**Searching crystals that contain silicon for a chosen effective hole mass**

In this example, the question is which of 12 crystals that contain silicon has an effective hole mass of 0.7 mₑ, within 0.1 mₑ. We calculate the effective hole mass for one candidate at a time, using PBEsol in SIESTA.

Since the band gap of each candidate was calculated earlier, we can list it right away:

| candidate | band gap (eV) |
|---|---|
| Ti2Si3C5 (R3m) | 1.0 |
| Si7Ge3 (Imm2) | 0.4 |
| Si9Ge (R3m) | 0.4 |
| SiGeO4 (P6_3) | 4.2 |
| Ti3SiC4 (P-43m) | 0.6 |
| Si5SnN8 (I-4) | 3.3 |
| Zr2HfSiO8 (C2/m) | 2.4 |
| Si3SnO8 (R3m) | 3.0 |
| Zr3Si3N8 (R3) | 2.4 |
| Cs2SiP2 (Ibam) | 1.2 |
| ZrSi2GeO8 (P2/m) | 1.3 |
| Si5Sn3 (P-43m) | 0.5 |

Earlier results for crystals that contain silicon show that those with a larger band gap mostly have a larger effective hole mass. We can use this to guide the choice. First on the list is SiGeO4, which gives an effective hole mass of 2.0 mₑ. That is too high, so next is a crystal with a smaller band gap: Zr2HfSiO8, at 2.4 eV. It gives 2.3 mₑ. Contrary to expectation, Zr2HfSiO8 moved the result away from the target. The band gap alone does not decide the outcome, and the search goes on. Because the result is too high, we choose Si7Ge3, whose band gap of 0.4 eV is smaller. Its result is 0.2 mₑ. Using a straight line through the two latest results, the estimate is a band gap of about 0.9 eV. Of the candidates left, Ti2Si3C5 (1.0 eV) is closest, and its result is 0.7 mₑ. This crystal matches the target, which ends the search after four runs.